A sequence of runs with r2SCAN in the unnamed code is carried out to identify the pressure at which the maximum zone-centre phonon frequency without LO shift of ScS (rock salt) equals 320.74 cm⁻¹ within 2.00 cm⁻¹. The settings considered here are restricted to 0, 2, 4 and 8 GPa.

At 0 GPa, a value of 316.61 cm⁻¹ is obtained. The first calculation used the setting at one end of the range and gave a value below the target. The search was accordingly restricted to the remaining side, where 2 GPa yielded 328.01 cm⁻¹. The search therefore ends without a suitable setting. Although 320.74 cm⁻¹ is bracketed by the results for 0 GPa and 2 GPa, neither is close enough. 0 GPa comes nearest, giving 316.61 cm⁻¹. By linear interpolation, the target would be reached at about 0.7 GPa.